# Tuning the band gap of Ca2WTeO8 (I-4) by biaxial strain in the (100) plane

I want to find the biaxial strain in the (100) plane at which Ca2WTeO8 (I-4) has a band gap of 3.640 eV, within 0.006 eV. For this, I run r2SCAN calculations in VASP 6.6.1. I can run the calculations only at the following settings: -3, -2, -1 and 0 %.

I begin with a run at −2 % and obtain 3.581 eV. Too low so far. Since a single point does not tell me the direction, I run at −1 % as well and obtain 3.622 eV. The value moved toward the target without reaching it, so I continue to 0 %. It gives 3.643 eV. The result lies within the tolerance. I end the search after three runs. Interpolating the results, exactly 3.640 eV corresponds to about −0.14 %.